At which pressure does the lattice parameter c of TaAsF8 (Cmmm) reach 6.776 Å, within 0.002 Å? Calculations with PBE+D3(BJ) in GPAW answer this. We can run the calculation at 0, 0.5, 1, 1.5 and 2 GPa only.

We begin at 0 GPa and get 6.815 Å. The current value is too high. Physics tells us that pressure usually shortens the lattice parameters. This points to 1 GPa, which gives 6.781 Å. The value moved toward the target but did not reach it. A run further on, at 1.5 GPa, gives 6.770 Å. The search ends without a match. 6.776 Å falls between the results of the neighbouring settings 1 GPa and 1.5 GPa, but neither is within the tolerance. The closest is 1 GPa, at 6.781 Å. Interpolating in a straight line gives about 1.23 GPa.